Which of 11 crystals that contain phosphorus has an elastic constant C44 of 49.5 GPa, within 4.0 GPa? Candidates are calculated one after another with r2SCAN in VASP.

Below, the mean nearest-neighbour distance of each candidate is given as found in earlier calculations.

| candidate | mean nearest-neighbour distance (Å) |
|---|---|
| B3P2N (P3m1) | 1.773 |
| In4GeP2Te (I-42m) | 2.627 |
| In3P2N (P3m1) | 2.362 |
| AlGa2P3 (P3m1) | 2.361 |
| Ga4AsP3 (I-42m) | 2.370 |
| Al3P2N (P3m1) | 2.129 |
| In2AsP (P3m1) | 2.582 |
| AlCdPS (R3m) | 2.367 |
| Ga3P2N (P3m1) | 2.158 |
| Al4PN3 (P-43m) | 1.990 |
| InBSbP (R3m) | 2.198 |

Earlier results for crystals that contain phosphorus show that those with a larger mean nearest-neighbour distance mostly have a lower elastic constant C44. This guides the choice among the candidates.

AlCdPS comes first. Its elastic constant C44 is 27.9 GPa. Since the result falls short of the target, InBSbP follows, its mean nearest-neighbour distance being smaller at 2.198 Å. The result is 40.1 GPa. On a straight line through the previous two results, the target falls at a mean nearest-neighbour distance of about 2.068 Å. Next is Al3P2N (2.129 Å), giving 49.8 GPa. With this result, the crystal sought has been found, and the search stops after three runs.